**Screening crystals of space group R3m for a target effective electron mass**

Problem: which of 12 crystals of space group R3m has an effective electron mass of 0.75 mₑ, within 0.03 mₑ? The effective electron mass is calculated for one candidate at a time with PBE+D3(BJ) in the unnamed plane-wave code. Here are the candidates together with their minimum direct gap, taken from earlier calculations.

```
candidate	minimum direct gap (eV)
LuTlAsCl	2.324
Sc2TeSeS	1.324
NbSbC2	1.224
InSe	0.295
InSb3S6	0.433
TaSbC2	1.500
Bi2TeSeS	0.811
GaInSe3	0.416
WS2	1.924
In8TeSe6S	0.338
GaInSe2	0.341
ScBiTe2Se	0.594
```

Since earlier results for crystals of space group R3m show that a larger minimum direct gap mostly comes with a larger effective electron mass, the minimum direct gap serves as a guide. The first candidate is NbSbC2, whose effective electron mass comes out as 0.40 mₑ. As the value falls short of the target, the next candidate should have a larger minimum direct gap. This is WS2, at 1.924 eV, which gives 0.53 mₑ. To bring the value up, the next candidate has a larger minimum direct gap: LuTlAsCl (2.324 eV). It returns 0.72 mₑ. So LuTlAsCl is the answer, with 0.72 mₑ, found after three runs.